## Determination of the thickness of a film with (11-20) faces at which HfTaN2 (P-6m2) attains a specified mean nearest-neighbour distance

The aim is a mean nearest-neighbour distance of 2.082 Å (tolerance 0.004 Å) for HfTaN2 (P-6m2), to be reached by adjusting the thickness of a film with (11-20) faces. All runs are carried out with VASP at the PBEsol level. Only the settings 4.5, 6, 7.5 and 9 Å can be used for runs.

A first calculation is made at 9 Å, with the result 2.126 Å.

The first run was made at an extreme of the available settings, and the value obtained was too high. Only the settings on one side therefore remain, and 6 Å is taken next. It gives 2.083 Å. The target of 2.082 Å is thus reached within the tolerance, and the search ends here.